**Finding a crystal with a given band gap among crystals that contain oxygen**

The task is to find, among 11 crystals that contain oxygen, one whose band gap equals 1.376 eV within 0.200 eV. Calculations with r2SCAN in VASP 6.6.1 are done one candidate at a time.

For each candidate, the formation energy has already been calculated. We collect these values here.

| candidate | formation energy (eV/atom) |
|---|---|
| AlBiO3 (I4/mcm) | −2.2799 |
| TiFeO3 (R3c) | −2.5591 |
| Sr2ZrHfO6 (Fm-3m) | −3.6580 |
| Hf3Ti3N4O6 (Cm) | −2.8527 |
| ZrSiO4 (P2_1/c) | −3.1821 |
| LuScTa2O8 (Cm) | −3.4719 |
| CoCO3 (R-3c) | −1.4214 |
| Au6AsPO8 (P23) | −0.4863 |
| MoTeO6 (P4mm) | −1.4866 |
| Sr3Cd2O5 (Immm) | −2.1696 |
| FeSbO3 (R3m) | −1.5093 |

We draw on earlier results for crystals that contain oxygen. In these, a higher formation energy usually comes with a smaller band gap. The search is guided accordingly.

First, FeSbO3 is calculated. Its band gap is 1.745 eV.

The value is too high. A higher formation energy is called for, so CoCO3 comes next (−1.4214 eV/atom). The result is 1.431 eV.

The search is complete after two runs. This is the crystal sought.